# Biaxial strain in the (001) plane required for a given mean nearest-neighbour distance of YNiC2 (Amm2)

At which biaxial strain in the (001) plane does the mean nearest-neighbour distance of YNiC2 (Amm2) come to 1.7923 Å, within 0.0008 Å? Calculations with LDA, performed in CP2K, are used to answer this. Only the following settings can be evaluated: -3, -2, -1 and 0 %.

The search begins at 0 %, which gives 1.8013 Å. The value so far is too high. Since stretching a crystal usually moves its atoms apart, the next run uses −1 %, which gives 1.7991 Å.

The direction was correct but the step too short. Continuing to −2 % gives 1.7926 Å. The search ends at −2 %, where the value is 1.7926 Å, within the tolerance of the target.

A summary of the runs, arranged in the order in which they were made, is given in the following table.

```
strain (%)  mean nearest-neighbour distance (Å)
0                                        1.8013
−1                                       1.7991
−2                                       1.7926
```